Determination of the biaxial strain in the (0001) plane yielding a specified density for Na2PdC2 (P-3m1)

Calculations with PET-OMat-S in UPET were used to find the biaxial strain in the (0001) plane at which Na2PdC2 (P-3m1) attains a density of 3.162 g/cm³, within 0.010 g/cm³. Only the values -2, -1, 0, +1 and +2 % can be sampled in the calculations.

The search was begun at +1 %, where 3.102 g/cm³ was obtained. The result up to this point was too low. This, together with the fact that stretching a crystal usually lowers its density, led to 0 % being calculated next, and 3.162 g/cm³ was obtained. This lies within the tolerance, and the search was ended after two runs.